**The share of Se replaced by S required for a chosen lattice parameter c in SbSeI (Pnma)**

The task is to find the share of Se replaced by S that puts the lattice parameter c of SbSeI (Pnma) at 10.4169 Å, with a tolerance of 0.0100 Å. We calculate with PET-OMat-S+D3(BJ), using UPET. The available settings are 0, 25, 50, 75 and 100 %. There are no runs at any other setting.

We start at 25 %. That gives 10.3492 Å.

75 % next, since the result is too low and a single run shows no direction. It gives 10.2254 Å.

Wrong direction. We go to 0 %, on the other side, and get 10.4144 Å.

That meets the target of 10.4169 Å within the tolerance, which ends the search.